### The pressure at which HfW2Mo3N6 (P-3m1) reaches a target density

Using PBEsol in VASP, we look for the pressure at which the density of HfW2Mo3N6 (P-3m1) comes to 12.818 g/cm³, with a tolerance of 0.010 g/cm³. We can only run the calculations at 0, 2, 4, 6 and 8 GPa.

At 6 GPa, our first run yields 12.749 g/cm³. The current value is too low, and pressure raises the density. The next setting is therefore 8 GPa. It returns 12.813 g/cm³. This meets the target of 12.818 g/cm³ within the tolerance, and the search finishes after two runs.